Exercise: screening oxygen vacancies for a target defect formation energy

We are given 8 oxygen vacancies. We look for one whose defect formation energy equals 5.489 eV to within 0.090 eV. Each candidate is calculated separately with PBEsol in VASP. Before starting, we collect the maximum shift of a host atom of each candidate. These results come from earlier calculations and appear in the table below.

| candidate | crystal structure | defect | max. shift of a host atom (Å) |
|---|---|---|---|
| SiGeO4 | P-42_1m | O vacancy (next to 2 Ge and 1 Si), cell of 23 atoms | 0.6 |
| K2TaNbO6 | Pm | O vacancy (site 2 of 5), cell of 29 atoms | 0.2 |
| Sc2AlGaO6 | R3 | O vacancy (site 2 of 2), cell of 39 atoms | 0.5 |
| ScAlO3 | R32 | O vacancy (next to 2 Al), cell of 39 atoms | 0.0 |
| Zr3HfO8 | Amm2 | O vacancy (site 5 of 6), cell of 23 atoms | 0.1 |
| W3MoO12 | P4 | O vacancy (site 4 of 6), cell of 31 atoms | 0.5 |
| VSnO4 | Cmmm | O vacancy (next to 1 Sn and 2 V), cell of 23 atoms | 0.4 |
| MgZnO2 | P-4m2 | O vacancy, cell of 31 atoms | 0.2 |

Earlier results for oxygen vacancies show a trend. Those with a larger maximum shift of a host atom mostly have a lower defect formation energy. We use this to guide the choice. First we take the O vacancy in Zr3HfO8. Its defect formation energy is 6.263 eV. Too high. Next comes the O vacancy in K2TaNbO6, with a larger maximum shift of a host atom of 0.2 Å. It yields 5.431 eV. The value matches the target within the tolerance. This crystal is the one sought, found after two runs.